## Finding the biaxial strain in the (001) plane that gives Zr2FeSe2S2 (Cm) a chosen volume per atom

For Zr2FeSe2S2 (Cm), the volume per atom is to reach 21.67 Å³, within 0.03 Å³. The biaxial strain in the (001) plane needed for this is found with PBE calculations in VASP 6.6.1. Values can be obtained at -1, -0.5, 0, +0.5 and +1 %, but not in between.

At −1 %, the first run gives 21.19 Å³.

The next run uses 0 % and gives 21.45 Å³. This choice follows from the last result, which was too low, and from the fact that stretching a crystal usually gives it more volume.

By a linear estimate from the last two runs, the target lies at about +0.85 %. The next run is at +1 %, the closest setting. It gives 21.72 Å³.

The results at 0 % and +1 % enclose the target. The next run is at +0.5 %, which lies between them. It gives 21.58 Å³.

The settings +0.5 % and +1 % are neighbours. The target of 21.67 Å³ lies between their results. Neither result is within the tolerance. The closest is +1 %, with 21.72 Å³. A straight line between the two results reaches the target at about +0.82 %.